The question is which of 13 crystals that contain indium reaches an effective electron mass of 0.20 mₑ, within 0.01 mₑ. We answer it by calculating one candidate after the other with MS2 in VASP. The atomic positions and cell shapes come from an earlier relaxation with r2SCAN. The band gap of each candidate is known from earlier calculations and is listed below.

| candidate | structure | band gap (eV) |
|---|---|---|
| Ti2InAgO6 | I-42m | 1.130 |
| InAsO4 | P3_121 | 2.796 |
| AlGa2In2P5 | C222 | 1.768 |
| InSbO4 | P3_121 | 2.077 |
| La2AlInO6 | R-3 | 4.554 |
| YScInN3 | C2/m | 1.172 |
| In2BiSe4 | P4/nnc | 1.834 |
| InPO4 | P3_121 | 3.519 |
| In2O3 | R-3c | 1.361 |
| AlGa2In2P5 | R3m | 1.339 |
| InNO4 | P3_121 | 2.209 |
| AlGaIn6N8 | Cm | 0.314 |
| AlGa2In2P5 | C2 | 1.774 |

To choose the next candidate, we use a trend seen in earlier results for crystals that contain indium: where the band gap is larger, the effective electron mass is mostly larger as well.

First we calculate InAsO4 and find 0.37 mₑ. Since we are above the target, we choose a crystal with a smaller band gap. AlGa2In2P5 (C222), at 1.768 eV, gives 0.20 mₑ. That is close enough to the target of 0.20 mₑ, so this crystal is our answer.